The biaxial strain in the (001) plane at which the minimum direct gap of GeO2 (Pbcn) attains 1.865 eV, to within 0.020 eV, is to be determined. For this purpose, calculations are carried out with PBEsol using FLEUR MaX-R8.1. Relaxation of the crystal structures had been carried out with r2SCAN before the present calculations were made. The settings open to calculation are restricted to -1.5, -0.75, 0, +0.75 and +1.5 %.

At 0 %, the first run yields 2.073 eV. The value obtained is too high. To establish which way to go, a further run is carried out at +1.5 %, which yields 1.877 eV. The deviation from the target of 1.865 eV is within the tolerance, so the search stops here, after two runs in all.